Goal: find the strain along [111] under uniaxial stress at which ZnS (zinc blende) has a volume per atom of 19.80 Å³ within 0.01 Å³, using Stillinger-Weber calculations in LAMMPS 22 Jul 2025. Sampling is restricted to -2, -1, 0, +1 and +2 %, with nothing in between.

Starting at 0 % yields 19.75 Å³.

The value so far is too low. Since stretching a crystal usually gives it more volume, the next run moves to +2 %, which gives 19.87 Å³.

Following a straight line through the last two runs leads to about +0.8 %. At +1 %, nearest to that, the result is 19.80 Å³.

This falls within the tolerance, so the search for 19.80 Å³ ends with three runs.